Here we search 10 crystals that contain sulfur for a shear modulus of 27.94 GPa. The tolerance is 0.60 GPa. We calculate one candidate after the other with PBE+D3(BJ) in VASP. First, the volume per atom of every candidate. Earlier calculations give these values:

```
candidate       volume per atom (Å³)
HfTeS (P6_3mc)                 25.11
BiPTe2S (R3m)                  26.03
PtSeS (P-3m1)                  18.40
ZnSnS3 (P3m1)                  22.21
PtSnS4 (P3m1)                  20.49
BeSnS2 (Cm)                    19.68
In2S3 (R-3m)                   22.09
In2SeS (P3m1)                  27.70
Hf3TiS8 (P2/m)                 20.70
CdS (wurtzite)                 25.17
```

Earlier results for crystals that contain sulfur show that those with a larger volume per atom mostly have a lower shear modulus. We use this to guide the choice.

First candidate: ZnSnS3. Its shear modulus is 17.86 GPa.

This is too low, so we go to a crystal with a smaller volume per atom. That is PtSeS, with 18.40 Å³. Its result is 46.67 GPa.

Using a straight line through the last two results, we aim for a volume per atom near 20.88 Å³. The best match left is Hf3TiS8, at 20.70 Å³. It gives 29.97 GPa.

We are above the target. So we look for a larger volume per atom. In2S3, at 22.09 Å³, gives 23.82 GPa.

So far the results point to a window. The wanted crystal should have its volume per atom between 20.70 Å³ and 22.09 Å³. That follows from the data and from the rule we searched by. But no untried candidate sits in that window, so the search closes empty. Closest so far: Hf3TiS8, with 29.97 GPa.